### Crystals that contain aluminium screened for a prescribed minimum direct gap

From a set of 14 crystals that contain aluminium, a crystal with a minimum direct gap of 1.54 eV, allowing a deviation of 0.10 eV, is to be found. Each candidate is calculated individually in CP2K at the PBE+D4 level.

Earlier calculations provide the volume per atom for each candidate. These values are collected below.

\begin{tabular}{lr}
\hline
candidate & volume per atom (Å³) \\
\hline
AlGa2InAs4 (R3m) & 24.4 \\
AlGa2In3P6 (P31m) & 22.9 \\
AlBN2 (Amm2) & 11.1 \\
AlBAs2 (P-4m2) & 17.9 \\
AlN (rock salt) & 8.2 \\
RbLaAl2As2 (Pm) & 32.6 \\
AlGa4As3P2 (R3m) & 21.8 \\
AlCuCl4 (P2/m) & 20.8 \\
AlGaAg2O4 (Pc) & 13.2 \\
AlGa6InN8 (P-42m) & 11.9 \\
Al5In2Sb5P2 (Cm) & 27.8 \\
AlGaCl6 (C2) & 22.7 \\
Al3Ga2As5 (I-4m2) & 22.8 \\
Al4SbAs2P (Pmm2) & 23.6 \\
\hline
\end{tabular}

Earlier results for crystals that contain aluminium show that those with a larger volume per atom mostly have a smaller minimum direct gap. This is used to guide the choice of candidates.

1. For AlN, the first candidate, the calculated minimum direct gap is 5.82 eV.
2. This result is above the target, so a crystal with a larger volume per atom is taken next: Al5In2Sb5P2, whose volume per atom is 27.8 Å³. It gives 0.41 eV.
3. From the last two results, a linear estimate points to a volume per atom of roughly 23.7 Å³. Among those left, Al4SbAs2P is closest with 23.6 Å³. It returns 0.79 eV.
4. Drawing a straight line through the last two points, the target should sit near a volume per atom of 15.3 Å³. AlGaAg2O4 is nearest among those left, with 13.2 Å³, and comes out at 0.71 eV.
5. Contrary to expectation, AlGaAg2O4 gives a value further from the target. This indicates that the volume per atom is not all that counts, and further candidates are considered. A smaller volume per atom is sought in the next candidate because the last result lies below the target. This leads to AlBN2, with 11.1 Å³, which gives 2.50 eV.
6. A linear estimate from the last two results places the target near a volume per atom of 12.2 Å³. The closest remaining candidate is AlGa6InN8, at 11.9 Å³, which yields 1.49 eV.

This crystal is therefore accepted as the one looked for, and the search is concluded.